## Search over strain along [111] under uniaxial stress for a target volume per atom in SrTe (rock salt)

At which strain along [111] under uniaxial stress does the volume per atom of SrTe (rock salt) come to 36.21 Å³, within 0.02 Å³? Calculations with PBEsol in GPAW give the answer. Calculations are available only at the following settings: -1, 0, +1 and +2 %.

At 0 %, the first run gives 36.08 Å³. At this point the result is too low. It is known that stretching a crystal usually gives it more volume. The search therefore continues with +2 %, and the value becomes 36.34 Å³. A linear estimate from the last two runs puts the target near +1.0 %. We use the closest available setting, +1 %, and get 36.21 Å³. With this result the target of 36.21 Å³ is met, and the search ends.